Which of 13 sheets that contain bromine has an ionisation energy of 7.42 eV, within 0.08 eV? The ionisation energy is calculated with LDA in CP2K, one candidate at a time. From previous calculations, the band gaps of the candidates are:

| candidate | form | band gap (eV) |
|---|---|---|
| ZnHgBr4 | single layer | 2.10 |
| InBr3 | single layer | 2.99 |
| YBrO | single layer | 4.73 |
| BiBrO | single layer | 2.24 |
| SbBrO | single layer | 1.64 |
| CdBr2 | 2 layers | 2.96 |
| CrSBr | 2 layers | 0.20 |
| ZnCdBr4 | single layer | 3.40 |
| CrBr3 | single layer | 1.44 |
| CrBrO | 2 layers | 0.27 |
| BiSbBr2O2 | single layer | 1.72 |
| GaSBr | single layer | 1.35 |
| ZrBrN | 3 layers | 1.73 |

The choice is guided by a trend seen earlier for sheets that contain bromine. Those with a larger band gap mostly show a higher ionisation energy. First calculated: BiSbBr2O2, giving 7.19 eV. The value falls short, so the next choice is ZnHgBr4, with a larger band gap of 2.10 eV. It comes out at 6.88 eV. The calculation for ZnHgBr4 moved away from the target. The band gap does not decide everything, and the search continues from here. Since the value lies below the target, we take InBr3, whose band gap is larger at 2.99 eV. Its result is 7.43 eV. That matches the target 7.42 eV within the tolerance, and the search ends after three runs.